# A target band gap among crystals that contain niobium

The target is a band gap of 5.030 eV, with a tolerance of 0.080 eV, and the candidates are 10 crystals that contain niobium. Their band gap is calculated one by one with PBEsol0 in VASP. All structures entering these calculations had previously been relaxed with PBEsol.

The known values of the mean atomic mass for the candidates are collected in the following table.

<table>
<tr><th>candidate</th><th>structure</th><th>mean atomic mass (u)</th></tr>
<tr><td>Ta3NbO10</td><td>Cm</td><td>56.84</td></tr>
<tr><td>TaNbBi2O8</td><td>Pm</td><td>68.32</td></tr>
<tr><td>Sc2TaNbO8</td><td>P2</td><td>40.98</td></tr>
<tr><td>Ba2LaNbO6</td><td>C2/m</td><td>60.25</td></tr>
<tr><td>Sr2ScNbO6</td><td>I4/mmm</td><td>40.91</td></tr>
<tr><td>Li2TaNbO6</td><td>R3</td><td>38.37</td></tr>
<tr><td>KLiNb2O6</td><td>R3</td><td>32.78</td></tr>
<tr><td>Ta3NbSe10</td><td>Cm</td><td>101.82</td></tr>
<tr><td>NbBiO4</td><td>Pmn2_1</td><td>60.98</td></tr>
<tr><td>Ba2NdNbO6</td><td>C2/m</td><td>60.78</td></tr>
</table>

Earlier results for crystals that contain niobium indicate that a higher mean atomic mass mostly goes together with a smaller band gap. The choice of candidates was based on this.

The first candidate is Ba2LaNbO6, and its band gap comes out as 5.294 eV. Since the result lies above the target, the next candidate should have a higher mean atomic mass. This is NbBiO4, with 60.98 u, and its calculation gives 3.849 eV. This is too low, so a crystal with a lower mean atomic mass is tried next: Ba2NdNbO6, whose mean atomic mass is 60.78 u. It gives 4.691 eV. At this point the search comes to an end without a match. Taken together, the results so far and the rule that guided the search place the wanted crystal at a mean atomic mass between 60.25 u and 60.78 u, yet none of the candidates not yet tried falls in that interval. The closest result was that of Ba2LaNbO6, at 5.294 eV.